The task is to find which of 10 crystals of space group I4_1md has a net spin moment per atom of 1.15 μB, within 0.03 μB. The net spin moment per atom is calculated for one candidate at a time, with PBE in VASP 6.6.1. From earlier calculations, the density of states near the Fermi level of each candidate is already known, and the values are listed below.

| candidate | DOS within 0.2 eV of the Fermi level (states/eV per atom) |
|---|---|
| LaFeSi | 1.23 |
| NbMnN | 0.69 |
| SmAlGe | 2.74 |
| CrFeB2 | 0.55 |
| NdAlSi | 1.34 |
| NdAlGe | 1.37 |
| PrAlSn | 2.19 |
| MnMoB2 | 0.47 |
| TiSiN | 0.63 |
| FeMoB2 | 0.45 |

To decide which candidate to try, we rely on earlier results for crystals of space group I4_1md, in which those with a higher density of states near the Fermi level mostly also have a larger net spin moment per atom.

The first candidate is SmAlGe, whose net spin moment per atom comes out at 1.94 μB. The result is too high, so we pick NdAlGe, which has a lower density of states near the Fermi level of 1.37 states/eV per atom. Its calculation gives 1.16 μB. This crystal satisfies the target of 1.15 μB, which ends the search.